A target ionisation energy among films that contain cadmium

Let's search 14 films that contain cadmium for one whose ionisation energy comes to 5.86 eV, within 0.06 eV, calculating one candidate at a time with PBEsol in VASP. So we start from what earlier calculations give for the mean nearest-neighbour distance of each candidate:

| candidate | crystal structure | film | mean nearest-neighbour distance (Å) |
|---|---|---|---|
| Be4CdSe5(100) | I-4m2 | 3.7 Å | 2.17 |
| Cd2Hg3Te4Se(100) | Imm2 | 9.1 Å | 2.71 |
| MgCdTe2(11-20) | P3m1 | 6.9 Å | 2.75 |
| CdAs(010) | Pbca | 7.8 Å | 2.55 |
| CdAs2O6(11-20) | P-31m | 4.9 Å | 1.80 |
| MgZn2CdTe4(010) | Cm | 6.6 Å | 2.64 |
| CdO(11-20) | wurtzite | 5.5 Å | 2.13 |
| CdSnO3(0001) | R-3 | 5.0 Å | 2.08 |
| Cd3Se2S(010) | Cmc2_1 | 11.0 Å | 2.53 |
| Cd5Se2S3(100) | I-4m2 | 8.4 Å | 2.51 |
| MgCd3S4(010) | P2_1/m | 3.8 Å | 2.45 |
| KCdSb(100) | P4/nmm | 19.2 Å | 3.09 |
| Cd2PI(11-20) | P3m1 | 4.3 Å | 2.54 |
| MgCdSeS(11-20) | R3m | 8.3 Å | 2.46 |

Here is what guides the choice: among films that contain cadmium, a larger mean nearest-neighbour distance mostly goes with a lower ionisation energy, going by earlier results. We start with MgCd3S4(010), whose ionisation energy comes out as 5.47 eV. The result lies below the target. The next candidate therefore has a smaller mean nearest-neighbour distance, namely Be4CdSe5(100) at 2.17 Å, and gives 5.18 eV. That didn't go as expected. With Be4CdSe5(100) we landed further from the target, so clearly the mean nearest-neighbour distance isn't all that matters. Since the value is too low, we look for a smaller mean nearest-neighbour distance. CdSnO3(0001), at 2.08 Å, gives 6.13 eV. Taking a straight line through the last two results, the target lands at a mean nearest-neighbour distance near 2.11 Å, so we try CdO(11-20), at 2.13 Å, and get 5.85 eV. This is the crystal that meets 5.86 eV, and we stop.